**Finding a target effective hole mass within crystals of space group R3m that contain antimony**

Task: among 11 crystals of space group R3m that contain antimony, find one with an effective hole mass of 0.425 mₑ, within 0.020 mₑ. The effective hole mass is calculated one candidate at a time with PBEsol in VASP 6.6.1. Known from earlier calculations, the band gap values of the candidates are as follows.

```
candidate	band gap (eV)
LiSbTeO	0.574
Al4InSb5	0.825
LiSbSeO	1.269
B4Sb2AsP	0.416
K2Na3CuSb2	0.663
Al4InSb2As3	0.394
Mg2SbCl	0.545
Al4Sb2AsP	0.487
Al3In2SbAs4	0.285
LiSbSO	1.418
RbK2Au3Sb2	0.994
```

For crystals of space group R3m that contain antimony, a larger band gap has mostly come with a larger effective hole mass in earlier results, and the choice uses this.

First up: Al3In2SbAs4. Result: 0.125 mₑ. To bring the value up, the next candidate has a larger band gap: RbK2Au3Sb2 (0.994 eV). It returns 0.430 mₑ. The search ends here, after two runs. This crystal is the one sought.